### Searching crystals that contain silicon for a chosen effective electron mass

Among 12 crystals that contain silicon, we want one with an effective electron mass of 0.19 mₑ, give or take 0.02 mₑ. The calculations use optB88-vdW in SIESTA 5.4.2 and treat one candidate per run. All structures were first relaxed with PBE and then used as they were.

The following table gives the band gap for each candidate, as obtained in earlier calculations.

| candidate | band gap (eV) |
|---|---|
| HfSiN2O (Cc) | 3.702 |
| SiGeSn2O8 (P2/m) | 0.930 |
| ZrSi2O6 (C222) | 4.958 |
| SiGe2SnO8 (Pm) | 1.188 |
| Zn2SiSnO6 (R3) | 2.178 |
| Zr2HfSiO8 (Cmmm) | 2.410 |
| ZrSiN2O (Cc) | 3.236 |
| SiC (P6_3mc) | 1.927 |
| SiGe3O8 (P2/m) | 1.604 |
| SiGeTeS3 (P1) | 1.365 |
| SiSn3O8 (P2/m) | 0.904 |
| Si2TeS3 (C2) | 2.196 |

For crystals that contain silicon, earlier results suggest that the effective electron mass is mostly larger when the band gap is larger. The choice of candidates follows this trend. We start with Zn2SiSnO6, which gives 0.24 mₑ. Too high, so we choose a smaller band gap. The next candidate is SiGe3O8 (1.604 eV), which gives 0.26 mₑ. With SiGe3O8, the value moved away from the target instead of toward it. The band gap alone does not decide the outcome, and we continue. Since the value is too high, we pick SiGeTeS3, whose band gap is smaller at 1.365 eV. The calculation gives 0.80 mₑ. The result for SiGeTeS3 moved away from the target, against the rule of thumb, so the band gap is not all that counts. The search goes on. Since the value is too high, we pick SiSn3O8, whose band gap is smaller at 0.904 eV. The calculation gives 0.20 mₑ. That settles it after four runs: this crystal is the one we were looking for.